The question is which of 12 crystals of space group C222 has a mean nearest-neighbour distance of 2.7900 Å, within 0.0300 Å. The mean nearest-neighbour distance is calculated for one candidate at a time with PBEsol in the unnamed code.

Each candidate's mean atomic mass, known beforehand, appears in the table below.

| candidate | mean atomic mass (u) |
|---|---|
| AlGa2In3Sb6 | 103.45 |
| AlGaInP3 | 50.74 |
| Na4AuPd3Pb4 | 119.75 |
| Al5InSb6 | 81.69 |
| Al2Ga3InAs6 | 68.96 |
| Mn2TeSe | 79.11 |
| Si2CO6 | 18.24 |
| Sn9Pb3O16 | 69.50 |
| HfTa2Si6 | 78.77 |
| NbV2Si6 | 40.37 |
| Li4AuPd3Pb4 | 114.40 |
| Ta2NbSi2Ge4 | 89.06 |

The choice draws on earlier results for crystals of space group C222: those with a higher mean atomic mass mostly show a larger mean nearest-neighbour distance.

1. For Ta2NbSi2Ge4, the first candidate, the mean nearest-neighbour distance comes out as 2.6018 Å.
2. This is too low, so a crystal with a higher mean atomic mass is next: AlGa2In3Sb6, with 103.45 u. It gives 2.7066 Å.
3. From a linear estimate through the last two results, the target lies near a mean atomic mass of 114.90 u. The closest remaining candidate is Li4AuPd3Pb4, at 114.40 u, which gives 2.7898 Å.

This crystal is the one the search was looking for, found after three runs.